**Films that contain sulfur: a search on work function**

Question: which of 12 films that contain sulfur has a work function of 4.92 eV, within 0.06 eV? We calculate the work function one candidate at a time, using r2SCAN in VASP. The table below shows the mean nearest-neighbour distance for each candidate. These values come from earlier calculations.

| candidate | crystal structure | film | mean nearest-neighbour distance (Å) |
|---|---|---|---|
| Cd2SeS(11-20) | R-3m | 5.9 Å | 2.713 |
| Ni3S2(0001) | R32 | 9.3 Å | 2.209 |
| Pd4S(100) | P-42_1c | 7.7 Å | 2.285 |
| TlNi2S2(101) | I4/mmm | 3.6 Å | 2.324 |
| NbS(11-20) | WC type | 6.5 Å | 2.460 |
| ThS(110) | rock salt | 4.0 Å | 2.845 |
| OsS2(100) | Pnnm | 9.0 Å | 2.223 |
| ReMoTe2S2(110) | Imm2 | 15.0 Å | 2.477 |
| CuS2(001) | Pa-3 | 5.7 Å | 2.152 |
| HfTiS4(010) | Cmmm | 4.2 Å | 2.430 |
| TiMo2S4(010) | C2/m | 6.3 Å | 2.341 |
| PbS(110) | rock salt | 6.3 Å | 2.903 |

The choice is guided by earlier results for films that contain sulfur. They show that a larger mean nearest-neighbour distance mostly comes with a smaller work function.

The first candidate is NbS(11-20). Its work function comes out as 3.97 eV. Too low. We move to a smaller mean nearest-neighbour distance and try CuS2(001) (2.152 Å). The result is 5.44 eV. Drawing a straight line through the last two results gives a mean nearest-neighbour distance of about 2.261 Å. We pick Pd4S(100), whose mean nearest-neighbour distance of 2.285 Å is closest. It gives 4.88 eV. This crystal matches the target within the tolerance. The search is done.